Among 13 crystals that contain titanium, the question is which has a formation energy of -2.050 eV/atom, within 0.100 eV/atom. To answer it, candidates are calculated in turn with PBEsol in VASP 6.6.1. Values of the mean nearest-neighbour distance for all candidates, known from earlier calculations, are given here.

| candidate | mean nearest-neighbour distance (Å) |
|---|---|
| TiTlNi (P-62m) | 2.6436 |
| TiGeO4 (P-3m1) | 1.7525 |
| Ti2IrSi2 (P4/mbm) | 2.4520 |
| CaZrTi2O6 (Fm-3m) | 2.0694 |
| TiTa2Mo3 (P4/mmm) | 2.7464 |
| ScTi3N4 (Cmmm) | 2.1138 |
| TiNiPt2Si4 (Pm) | 2.3974 |
| Ti3Cd2O8 (R-3m) | 1.9809 |
| ZrTiAs2 (P-6m2) | 2.5934 |
| TiTaIr2 (P4/mmm) | 2.6839 |
| TiAgPdSi (F-43m) | 2.6814 |
| ZrHfTiNbO8 (Pmmm) | 2.0257 |
| Sc2TiBiO6 (R3) | 2.0380 |

Within crystals that contain titanium, the formation energy has mostly been higher where the mean nearest-neighbour distance is larger, according to earlier results. This rule, limited to crystals that contain titanium, steers the choice of candidates.

The first candidate is Sc2TiBiO6, with a formation energy of -2.832 eV/atom.

Because this is too low, we try TiNiPt2Si4, which has a larger mean nearest-neighbour distance (2.3974 Å), and obtain -0.606 eV/atom.

A linear estimate through the last two results gives a mean nearest-neighbour distance of about 2.1643 Å. Next is ScTi3N4, with 2.1138 Å, the closest among the remaining candidates. The result is -1.985 eV/atom.

With this result the search is complete, and this is the crystal that was looked for.